Wanted is the biaxial strain in the (001) plane at which the density of SnPb2TeS2 (Immm) comes to 7.282 g/cm³, give or take 0.030 g/cm³. The answer comes from calculations with PBE in VASP. Runs are possible only at -4.5, -3, -1.5 and 0 %.

At 0 %, the first calculation gives 6.948 g/cm³.

So far the value is too low. It is known that stretching a crystal usually lowers its density. This points to -3 % as the next setting. The result is 7.227 g/cm³.

That moved toward the target but stopped short. A run further on, at -4.5 %, gives 7.362 g/cm³.

The target 7.282 g/cm³ is bracketed by two neighbouring settings, -4.5 % and -3 %. Both results lie outside the tolerance. So no setting is found. The closest is -3 %, which gives 7.227 g/cm³. Linear interpolation suggests about -3.6 %.